To find a crystal with a c-axis Drude plasma energy of 6.802 eV, within 0.300 eV, among 10 crystals that contain platinum, we calculate the c-axis Drude plasma energy of the candidates one by one, with r2SCAN in VASP 6.6.1.

The following table lists the volume per atom for each candidate, taken from earlier calculations.

| candidate | structure | volume per atom (Å³) |
|---|---|---|
| PtRu | WC type | 14.5 |
| AuPt | P4/mmm | 16.4 |
| NbPt | NiAs type | 19.0 |
| Pt2W | I4/mmm | 15.5 |
| Cu2AgPt | I4/mmm | 13.9 |
| Pt2Mo | I4/mmm | 15.5 |
| NbPt2 | I4/mmm | 16.2 |
| TaPt2 | I4/mmm | 16.2 |
| PtRh | P4/mmm | 14.5 |
| PtIr | R-3m | 14.8 |

For crystals that contain platinum, earlier results suggest that where the volume per atom is larger, the c-axis Drude plasma energy is mostly lower. That points us toward the next candidate. The first candidate is Pt2Mo, and its c-axis Drude plasma energy comes out as 2.293 eV. Since the value is too low, we pick a candidate with a smaller volume per atom. That is Cu2AgPt, at 13.9 Å³, which yields 7.197 eV. The result exceeds the target. Next comes PtRu, with a larger volume per atom of 14.5 Å³, and it gives 6.598 eV. So this is the crystal in question, and no further candidates need to be checked.